Among 13 crystals of two elements, one with a formation energy of -0.951 eV/atom within 0.100 eV/atom is sought. Candidates are calculated one after another using LDA in the unnamed code. The table below lists the candidates together with their known mean atomic mass.

```
candidate    structure  mean atomic mass (u)
PbSe       zinc blende                143.09
PbS        zinc blende                119.63
AuZn         CsCl type                131.18
Sr2Sb           I4/mmm                 99.00
V2O5              Pmmn                 25.98
TiO2       baddeleyite                 26.62
Ti3Al         P6_3/mmc                 42.65
Li2O2         P6_3/mmc                 11.47
V2O5              C2/m                 25.98
SbO2              C2/c                 51.25
CaO          CsCl type                 28.04
NaCl       zinc blende                 29.22
ZrAl3            Pm-3m                 43.04
```

In earlier work on crystals of two elements, crystals with a higher mean atomic mass were mostly found to have a higher formation energy. The search uses this tendency to select candidates.

1. The initial calculation, for TiO2, yields -3.410 eV/atom.
2. Since the result is too low, PbS is chosen next for its higher mean atomic mass (119.63 u). Its calculation yields -0.250 eV/atom.
3. Joining the two latest results by a straight line gives a mean atomic mass of roughly 99.00 u for the target. Among those left, Sr2Sb (99.00 u) is nearest, and its result is -0.933 eV/atom.

With its result inside the tolerance, this crystal is the one sought, and no further candidates are examined.